This search covers 12 crystals that contain rhodium. The target is a formation energy of -1.50 eV/atom, within 0.07 eV/atom, calculated with PBE+U in VASP 6.6.1 for one candidate at a time. The table below lists the volume per atom for each candidate, taken from earlier calculations.

| candidate | structure | volume per atom (Å³) |
|---|---|---|
| Gd4RhIr6Ge6 | Im-3m | 17.9 |
| GdNi8Rh2Si2 | P4/nmm | 12.8 |
| GdRh4Ge4Sn2 | I-42m | 19.2 |
| GdRh4B4 | P4_2/nmc | 11.9 |
| Cr2Rh2O7 | Fd-3m | 10.1 |
| CrRh2BiO6 | R3 | 12.0 |
| LiNiRhF6 | P4_2nm | 11.4 |
| NaCrRhO4 | Imma | 12.0 |
| GdRh2As2 | P4/nmm | 18.1 |
| Mg3FeRhO6 | C2/c | 11.3 |
| EuTl2RhSi2 | Imma | 24.5 |
| Gd2FeRh5B2 | P4/mbm | 14.6 |

Within crystals that contain rhodium, earlier data show that crystals with a larger volume per atom mostly also have a higher formation energy. This is used to direct the search.

For the first candidate, Gd2FeRh5B2, the formation energy is found to be -0.57 eV/atom. As the value is above the target, Cr2Rh2O7 is tried next, having a smaller volume per atom (10.1 Å³). It yields -1.53 eV/atom. This lies within the tolerance of the target, and the crystal is the one looked for. The search ends after two runs.